### Matching a wanted density of states near the Fermi level within crystals of the WC type

There are 9 candidates, all crystals of the WC type. The goal is a density of states near the Fermi level of 1.6 states/eV per atom, with a tolerance of 0.1 states/eV per atom. Calculations use rev-vdW-DF2 in CP2K 2026.2, one crystal at a time.

Earlier calculations give the volume per atom of each candidate:

```
candidate  volume per atom (Å³)
InN                      13.659
RuMo                     14.721
PtRu                     14.674
MoN                      10.219
TaN                      10.747
TiTa                     17.771
SiC                       9.135
WN                       10.192
NbN                      10.971
```

For crystals of the WC type, volume per atom and density of states near the Fermi level tend to rise together. Earlier results show a larger volume per atom mostly paired with a higher density of states near the Fermi level. This steers the choice. NbN is calculated first. It gives 0.1 states/eV per atom. Too low. TiTa, with a larger volume per atom of 17.771 Å³, comes next. It yields 1.5 states/eV per atom. This is the crystal that was looked for. The search took two runs.